Which of 10 crystals of space group Cm has a bulk modulus of 108.3 GPa, within 2.0 GPa? We calculate the bulk modulus with HSE06 in the unnamed code, one candidate at a time.

Earlier calculations give the volume per atom of each candidate:

```
candidate	volume per atom (Å³)
Zn3Be3TeSe5	20.973
GaCdCuS3	20.974
Al2B4Sb2As3P	17.741
Zr4Si3Ge5	17.483
BaSr3CaO5	17.286
Mg2Cd2TeS3	26.337
ZnGaCuS3	19.334
Al2B4Sb2AsP3	17.008
Mg2Cd2Te3S	31.447
AlB2SbAsP	17.366
```

For crystals of space group Cm, earlier results link a larger volume per atom to a lower bulk modulus in most cases. The search uses this to pick candidates.

For Zn3Be3TeSe5, the first candidate, the calculation gives 65.5 GPa.

The result stays under the target. The next candidate, Al2B4Sb2AsP3, has a smaller volume per atom (17.008 Å³) and gives 108.8 GPa.

This crystal meets the target of 108.3 GPa. The search ends after two runs.